Calculations with PBE in GPAW locate the biaxial strain in the (0001) plane at which the density of Si5Ge (P3m1) comes to 2.877 g/cm³, accepting a deviation of 0.010 g/cm³. We compute this quantity only at -2, -1, 0, +1 and +2 %.

At 0 %, the calculation yields 2.807 g/cm³.

With the current value too low, we turn to -2 %, because stretching a crystal usually lowers its density. This run yields 2.903 g/cm³.

A linear estimate from the last two runs puts the target near -1.5 %, so we run at -1 %, the closest available setting, and obtain 2.855 g/cm³.

No setting meets the tolerance. The target of 2.877 g/cm³ lies between the results for the neighbouring settings -2 % and -1 %, but neither falls close enough. The closest is -1 %, with 2.855 g/cm³, and a straight line between the two results reaches the target at about -1.5 %.